Using MVS in VASP 6.6.1, we calculate the minimum direct gap of 9 crystals of three elements one by one until we find a value within 0.090 eV of 1.146 eV. Keep in mind that the geometries come from an earlier relaxation with r2SCAN. We already have the mean atomic mass for all candidates, as listed here.

<table>
<tr><th>candidate</th><th>mean atomic mass (u)</th></tr>
<tr><td>HfSnO4 (Cmmm)</td><td>60.20</td></tr>
<tr><td>AlGaO3 (R3c)</td><td>28.94</td></tr>
<tr><td>NbRhSi (half-Heusler)</td><td>74.63</td></tr>
<tr><td>MgCdO2 (I-42d)</td><td>42.18</td></tr>
<tr><td>LuInN2 (I4_1/amd)</td><td>79.45</td></tr>
<tr><td>ZnGeO3 (R3c)</td><td>37.20</td></tr>
<tr><td>ZrSnO4 (Cmmm)</td><td>45.66</td></tr>
<tr><td>AgGaS2 (I-42d)</td><td>60.43</td></tr>
<tr><td>Ag3PO4 (R3c)</td><td>52.32</td></tr>
</table>

We rely on a trend seen earlier for crystals of three elements: where the mean atomic mass is higher, the minimum direct gap is mostly smaller. This helps decide which candidate comes next.

First up is MgCdO2, with a calculated minimum direct gap of 1.935 eV. Since the value is too high, the next choice is Ag3PO4, whose mean atomic mass of 52.32 u is higher. It yields 1.215 eV. This crystal meets the target of 1.146 eV within the tolerance, so it is the one we were looking for, found after two runs.